A search among crystals of space group Cmc2_1 that contain sulfur for a given formation energy

The question is which of 14 crystals of space group Cmc2_1 that contain sulfur has a formation energy of −0.7397 eV/atom, within 0.0300 eV/atom. The formation energy is calculated with PBEsol in the unnamed code, one candidate at a time.

For all candidates, the mean atomic mass is known in advance:

```
candidate  mean atomic mass (u)
MgCd2Se2S                  73.2
K2S3                       34.9
Mg2ZnSe2S                  50.7
Cu2SiS3                    41.9
K2SeS2                     44.3
MgZn2Se2S                  57.5
CdHg2Se2S                 117.3
CdHg2SeS2                 109.4
Mg2CdSeS2                  50.7
Cu2GeSe2S                  65.0
MgPb2Se2S                 104.8
Zn2CdSeS2                  64.4
Ag2SnSeS2                  79.6
Ag5PS4                     69.9
```

Among crystals of space group Cmc2_1 that contain sulfur, a higher mean atomic mass has mostly come with a higher formation energy in earlier results, which guides the selection. For Mg2ZnSe2S, the first candidate, the formation energy comes out as −1.0853 eV/atom. This result is too low, so a crystal with a higher mean atomic mass is taken next: Ag2SnSeS2, with a mean atomic mass of 79.6 u. It gives −0.2254 eV/atom. A straight line through the two latest results suggests a mean atomic mass near 62.3 u. The remaining crystal closest to it is Zn2CdSeS2 (64.4 u), with a result of −0.7198 eV/atom. The result meets the target of −0.7397 eV/atom within the tolerance, so this is the crystal sought.